At which pressure does the maximum zone-centre phonon frequency without LO shift of NbMo (Cmmm) come to 277.16 cm⁻¹, within 3.00 cm⁻¹? We answer this with MACE-MPA-0 calculations in MACE 0.3.16. Calculations are available only at 0, 4, 8 and 16 GPa.

A first run at 0 GPa returns 225.50 cm⁻¹. At the extreme setting the first result was too low, which leaves settings on one side only. The next run, at 8 GPa, gave 252.83 cm⁻¹.

From the last two runs, a linear estimate puts the target at about 15.1 GPa. The closest available setting is 16 GPa, which gives 278.15 cm⁻¹. This result lies within the tolerance, which ends the search after three runs.